The aim here is to find the biaxial strain in the (010) plane at which Ti3NbSi2C2 (Pmm2) attains a volume per atom of 14.179 Å³, to within 0.020 Å³. The answer comes from calculations with optB88-vdW, run in SIESTA 5.4.2. Within this study, a crystal can be computed at -0.5, 0, +0.5 and +1 % only.

The first run, at 0 %, gives 14.058 Å³. It is well established that stretching a crystal usually gives it more volume. As the current result was too low, the setting +0.5 % was the sensible next choice, and it returned 14.172 Å³. With this result inside the tolerance, the search is complete after two runs.